**Computational search for a given minimum direct gap in crystals that contain scandium**

Among 10 crystals that contain scandium, one with a minimum direct gap of 0.66 eV, within 0.09 eV, is sought. The minimum direct gap is calculated for one candidate at a time at the LDA level with CP2K. For each candidate, the formation energy obtained in earlier calculations is summarised in the table below.

| candidate | formation energy (eV/atom) |
|---|---|
| ScIn3Cu4O8 (C2/m) | −1.6136 |
| ScInO3 (R32) | −2.8359 |
| Sc2Ge2Se5 (P-3m1) | −1.0340 |
| Y2ScGaN4 (R-3m) | −1.6977 |
| ScAl2InO6 (Cm) | −2.9804 |
| Sc3Ti2N3O4 (I-4m2) | −2.5825 |
| YSc3InN5 (R3m) | −1.8381 |
| ScSb3Te4Se2 (R3m) | −0.4710 |
| ScAlN2 (P4/mmm) | −1.8559 |
| ScInO3 (P6_3/mmc) | −2.8034 |

Among crystals that contain scandium, a smaller minimum direct gap has mostly been found together with a higher formation energy in earlier work. The selection is guided accordingly.

1. Calculation of the first candidate, ScInO3 (R32), gives 3.10 eV.
2. The value exceeds the target, so a candidate with a higher formation energy is chosen. For Sc2Ge2Se5 (−1.0340 eV/atom), 0.67 eV is obtained.

The target of 0.66 eV is thus met by this crystal, and no further candidates were examined.